Which of 9 films that contain phosphorus has an ionisation energy of 5.934 eV, to within 0.050 eV? I answer it with PBE in CP2K, one candidate after another. Before these calculations, r2SCAN serves to relax the crystal structures. From earlier calculations, the candidates have the following values of band gap.

```
candidate,crystal structure,film,band gap (eV)
Ga4SbAsP2(11-20),R3m,10.2 Å,0.67
GaIn4P5(11-20),R3m,8.2 Å,1.40
Al3AsPN(11-20),P3m1,3.7 Å,1.66
Ag3PS4(100),Pmn2_1,3.8 Å,1.59
Al2BAsP2(100),Imm2,9.2 Å,0.91
LuPO4(110),I4_1/amd,9.6 Å,4.67
Sr3P4(010),Fdd2,8.6 Å,1.04
In2AsP(11-20),R3m,8.5 Å,1.09
AlP(10-10),wurtzite,10.0 Å,1.95
```

Among films that contain phosphorus, a larger band gap mostly goes with a higher ionisation energy, according to earlier results. That guides which candidate I try.

The first candidate is Ag3PS4(100), with an ionisation energy of 5.254 eV. That is too low, so I take a crystal with a larger band gap next: Al3AsPN(11-20), whose band gap is 1.66 eV. It gives 5.663 eV. Too low, so I move to a larger band gap. AlP(10-10) has 1.95 eV and comes out at 5.928 eV. It falls within the tolerance, so this crystal is the one, found after three runs.